The question considered is which biaxial strain in the (001) plane brings the volume per atom of Mn3Al (I4/mmm) to 11.940 Å³, with a tolerance of 0.003 Å³. It is answered by PBEsol calculations in VASP. Results exist for the settings -2, -1, 0, +1 and +2 % only. Intermediate settings were not computed.

The first run, at −1 %, gives 11.872 Å³. As stretching a crystal usually gives it more volume, and the value obtained so far was too low, the search continued with 0 %. The result was 11.911 Å³.

On a straight line through the last two results, the target lies at approximately +0.7 %. At +1 %, the closest available setting, the value is 11.941 Å³. The result is close enough to 11.940 Å³, so no further runs are needed. The search took three runs.

A complete list of the runs described above follows, arranged in the order of execution.

| strain (%) | volume per atom (Å³) |
|---|---|
| −1 | 11.872 |
| 0 | 11.911 |
| 1 | 11.941 |